Biaxial strain in the (001) plane and the mean nearest-neighbour distance of Al3AsP2 (Imm2)

This section asks one question. What biaxial strain in the (001) plane gives Al3AsP2 (Imm2) a mean nearest-neighbour distance of 2.3806 Å, within 0.0008 Å? Runs with LDA in VASP 6.6.1 settle it. The calculations can be done at 0, +0.8, +1.6 and +2.4 % only.

First, a run at +2.4 %. It gives 2.3861 Å.

The current result is too high. Because stretching a crystal usually moves its atoms apart, the search turned to +0.8 %, which gave 2.3748 Å.

The last two runs suggest, on a straight line, about +1.62 %. So the next run is at +1.6 %, the nearest setting. It gives 2.3805 Å.

This meets the target of 2.3806 Å within the tolerance. The search ends after three runs.

The table below lists all runs in the order they were made.

```
strain (%)  mean nearest-neighbour distance (Å)
2.4                                      2.3861
0.8                                      2.3748
1.6                                      2.3805
```